Which of 12 films that contain palladium has a work function of 5.01 eV within 0.07 eV? Candidates calculated in turn with r2SCAN using VASP. Known values of mean nearest-neighbour distance from previous calculations, per candidate:

| candidate | crystal structure | film | mean nearest-neighbour distance (Å) |
|---|---|---|---|
| PdAs2(001) | Pa-3 | 9.0 Å | 2.4445 |
| Lu2Pd2Pb(100) | P4/mbm | 11.5 Å | 2.8319 |
| Ag3Pd(11-20) | P-6m2 | 5.6 Å | 2.7462 |
| Lu2InPd2(100) | P4/mbm | 3.8 Å | 2.7284 |
| PdIr5(10-10) | P-3m1 | 7.0 Å | 2.6306 |
| HfPdSi(001) | Pnma | 15.1 Å | 2.5565 |
| Pd4S(001) | P-42_1c | 5.5 Å | 2.2703 |
| PdTeSe(11-20) | P3m1 | 7.9 Å | 2.5777 |
| SrPd2BiP(110) | I4mm | 4.4 Å | 2.5291 |
| Ag2PdO2(010) | Immm | 9.0 Å | 2.1398 |
| Cu2PdSn(010) | P2_1/m | 4.4 Å | 2.5953 |
| PdIrGe(100) | P4/nmm | 3.8 Å | 2.4894 |

Guide for the search: in earlier results for films that contain palladium, work function mostly falls as mean nearest-neighbour distance rises, a larger mean nearest-neighbour distance going with a smaller work function. Began with Cu2PdSn(010), which gives 4.56 eV. This is too low, so the next candidate has a smaller mean nearest-neighbour distance: PdIrGe(100), with 2.4894 Å. It gives 5.02 eV. This is the crystal sought. Search closed.